This section records a search for the biaxial strain in the (100) plane that brings the mean nearest-neighbour distance of Co5Pd2 (C2/m) to 2.471 Å, with a tolerance of 0.002 Å. All runs use PBEsol in VASP. Calculations are available only at the following settings: -1.5, 0, +1.5 and +3 %.

Starting at 0 %, the result is 2.448 Å.

The next run uses +1.5 % and gives 2.460 Å. This choice follows from the value so far being too low, since stretching a crystal usually moves its atoms apart.

The last two runs, joined by a straight line, point to about +2.9 %. The nearest setting that can be used is +3 %, giving 2.471 Å.

As this falls within the tolerance, the search is complete.